## Pressure required for a given mean nearest-neighbour distance in SiGeN2O (Cc)

At which pressure does the mean nearest-neighbour distance of SiGeN2O (Cc) reach 1.7028 Å, within 0.0005 Å? This is determined by calculations with PBE in VASP. The available settings are limited to 0, 2, 4 and 6 GPa.

At 6 GPa, 1.6969 Å is obtained. Result so far: too low. It is known that pressure usually brings the atoms closer together. Accordingly, 4 GPa was run next and gave 1.6998 Å.

By a straight line through the two latest results, the target lies at about 1.9 GPa. The run at 2 GPa, nearest to it, gives 1.7030 Å. This is within the tolerance, and the search ends.